Using VASP 6.6.1 with HSE06, we calculate the formation energy of 11 crystals that contain selenium one at a time, until one reaches -1.364 eV/atom within 0.040 eV/atom.

The table below lists the mean atomic mass of each candidate, which is already known.

```json
[
  {"candidate": "RhIrSb2Se2 (P2_1)", "mean atomic mass (u)": 116.10},
  {"candidate": "InAgTeSe (I2_12_12_1)", "mean atomic mass (u)": 107.32},
  {"candidate": "Zn3HgSe4 (Cm)", "mean atomic mass (u)": 89.08},
  {"candidate": "Ga4Te5Se (P1)", "mean atomic mass (u)": 99.59},
  {"candidate": "AlCd2CuSe4 (I-4)", "mean atomic mass (u)": 78.90},
  {"candidate": "Mg4CdSe3S2 (I-4m2)", "mean atomic mass (u)": 51.07},
  {"candidate": "AlGa3Te2Se2S2 (P1)", "mean atomic mass (u)": 71.34},
  {"candidate": "Pb8Te3SeS4 (Pm)", "mean atomic mass (u)": 140.48},
  {"candidate": "Sr2CaSe3 (P-3m1)", "mean atomic mass (u)": 75.37},
  {"candidate": "ScInSe2 (R3m)", "mean atomic mass (u)": 79.43},
  {"candidate": "AuIrSe2 (R-3m)", "mean atomic mass (u)": 136.78}
]
```

In earlier results for crystals that contain selenium, crystals whose mean atomic mass is higher mostly have a formation energy that is higher. This gives us a reasonable order in which to try the candidates.

Our starting candidate is Pb8Te3SeS4. Its formation energy turns out to be -0.505 eV/atom. That lies above the target, so we look for a lower mean atomic mass. The choice is Ga4Te5Se, whose mean atomic mass is 99.59 u, and the result is -0.465 eV/atom. Against our rule of thumb, Ga4Te5Se takes us away from the target. Other factors besides the mean atomic mass must matter, and we proceed with the search. Since the value is too high, the next candidate should have a lower mean atomic mass. We take Mg4CdSe3S2, with 51.07 u, which gives -1.326 eV/atom. That matches the target of -1.364 eV/atom, so this is the crystal we wanted, and the search is complete after three runs.